We search 8 crystals of space group Amm2 for one with a minimum direct gap of 1.5 eV to within 0.1 eV, computing each candidate in turn with PBEsol in the unnamed code. Below, each candidate is given with its formation energy from prior calculations.

```
candidate   formation energy (eV/atom)
Ca2ZrGeO6                      -2.7556
Ba2ZrGeO6                      -2.8207
Sr2ZrGeO6                      -2.8195
Zr2TiGe3O9                     -2.3268
Ga4AsP3                        -0.3783
In4SiSnO10                     -1.7726
ZrHfPb2O6                      -2.5458
Ag5S4NCl2                       0.0220
```

Earlier results for crystals of space group Amm2 show that a higher formation energy mostly goes with a smaller minimum direct gap, which guides the choice of candidates.

The first candidate is Zr2TiGe3O9, with a minimum direct gap of 2.7 eV. The result exceeds the target. We turn to Ga4AsP3, whose formation energy is higher at -0.3783 eV/atom, and obtain 1.3 eV. Too low: the next candidate needs a lower formation energy. In4SiSnO10, at -1.7726 eV/atom, yields 1.5 eV. This crystal meets the target of 1.5 eV within the tolerance, so the search stops here.